### Tuning the mean nearest-neighbour distance of Cu3Ag2Se4 (P-43m) through the biaxial strain in the (001) plane

The mean nearest-neighbour distance of Cu3Ag2Se4 (P-43m) is to be brought to 2.5279 Å, within 0.0005 Å, by choice of the biaxial strain in the (001) plane. Runs at several settings are calculated with SevenNet-l3i5 in SevenNet. Runs can be performed at the following settings only: -1.6, -0.8, 0, +0.8 and +1.6 %.

A first run at 0 % gives 2.5269 Å.

It is known that stretching a crystal usually moves its atoms apart. With the current value too low, the search was therefore moved to +0.8 %, which gave 2.5292 Å.

The search ends without a setting inside the tolerance. Of the two neighbouring settings 0 % and +0.8 %, whose results enclose the target of 2.5279 Å, the closer one is 0 %, at 2.5269 Å. Linear interpolation between them places 2.5279 Å at about +0.35 %.